Finding the biaxial strain in the (0001) plane that gives BaTiO3 (R3m) a chosen effective electron mass

The question is: what biaxial strain in the (0001) plane brings the effective electron mass of BaTiO3 (R3m) to 1.18 mₑ, to within 0.06 mₑ? The calculations use vdW-DF-cx in SIESTA. Runs can be done at -2.4, -1.2, 0, +1.2 and +2.4 %, and at no other setting.

Run 1 is at 0 % and gives 0.90 mₑ. The value is below the target. With only one run we cannot tell which way to move, so we try +2.4 %. The result is 1.83 mₑ.

A linear estimate from the last two runs puts the target near +0.7 %. We use the closest available setting, +1.2 %. It gives 1.14 mₑ. This is within the tolerance, so the search ends.

The following table summarizes every run above, listed in the sequence in which it was done.

| strain (%) | electron mass (mₑ) |
|---|---|
| 0 | 0.90 |
| 2.4 | 1.83 |
| 1.2 | 1.14 |